Search for a target isotopically pure lattice thermal conductivity at 300 K among crystals of space group P-43m

Using PET-OMat-S in UPET 0.3.1, the isotopically pure lattice thermal conductivity at 300 K is calculated for candidates from a set of 10 crystals of space group P-43m, one after another, until one reaches 68.52 W/(m K) within 5.00 W/(m K). The table below lists the transverse speed of sound of each candidate, taken from earlier calculations.

```
candidate	transverse speed of sound (km/s)
Si3Ge5	3.496
Cd4TeSe3	1.664
Si3C5	7.964
NaLi7Se4	2.775
GaAl3N4	5.516
Zn4SeS3	2.741
Si7Ge	4.673
Mg3ZnSe4	2.268
B4PN3	8.739
B4P3N	7.617
```

For crystals of space group P-43m, earlier results show a general trend: where the transverse speed of sound is higher, the isotopically pure lattice thermal conductivity at 300 K is mostly higher. This trend guides the choice.

The search begins with Zn4SeS3, and the calculation gives 18.51 W/(m K). Because the last result is too low, the search moves to a crystal with a higher transverse speed of sound, namely Si7Ge (4.673 km/s). The result is 70.10 W/(m K). This is close enough to the target of 68.52 W/(m K), and the search among the crystals ends here.